The aim is to find the pressure at which the density of AlInSbP (Pmm2) reaches 4.569 g/cm³, within 0.007 g/cm³. Calculations with PET-MAD-S 1.6 in UPET 0.3.1 are used to answer this. The choice is limited to 0, 0.5, 1 and 2 GPa, because runs were possible only at these settings.

A first run at 0 GPa results in 4.490 g/cm³. Up to this point the value was too low. It is known that pressure raises the density, so the search moved to 1 GPa and obtained 4.566 g/cm³. This is within the tolerance, so the search ended after two runs.